The aim is to find, by calculation with PET-OMAD-S in UPET, the strain along [0001] under uniaxial stress for which the density of CdAs2O6 (P-31m) equals 5.803 g/cm³ within 0.004 g/cm³. Calculations are available at 0, +0.75, +1.5 and +2.25 % and at no other settings.

We begin at 0 %, where the calculation yields 5.832 g/cm³. So far the result is too high. It is known that stretching a crystal usually lowers its density, and this points the search toward +1.5 %. The value there is 5.772 g/cm³. A linear estimate from the last two results puts the target near +0.73 %. The closest setting that can be used is +0.75 %, where the result is 5.802 g/cm³. That is close enough to the target of 5.803 g/cm³, so no further run is needed.